Finding the pressure at which Mg2ZnCdO4 (P4/mmm) reaches a target volume per atom

The aim is the pressure that brings the volume per atom of Mg2ZnCdO4 (P4/mmm) to 10.398 Å³, within 0.030 Å³. Calculations with PBEsol in VASP 6.6.1 answer this. The accessible settings are limited to 0, 3, 6 and 12 GPa.

Starting at 0 GPa, the result is 10.662 Å³.

The result is too high. It is known that pressure lowers the volume per atom, which points to 6 GPa. The run at 6 GPa gives 10.300 Å³.

From a straight line through the last two results, the target lies at about 4.4 GPa. We run at 3 GPa, the nearest setting available, and obtain 10.474 Å³.

The target of 10.398 Å³ falls between the results for 3 GPa and 6 GPa, two adjacent settings, and no available setting reaches it within tolerance. The closest run is 3 GPa, giving 10.474 Å³. Straight-line interpolation puts the target at roughly 4.3 GPa.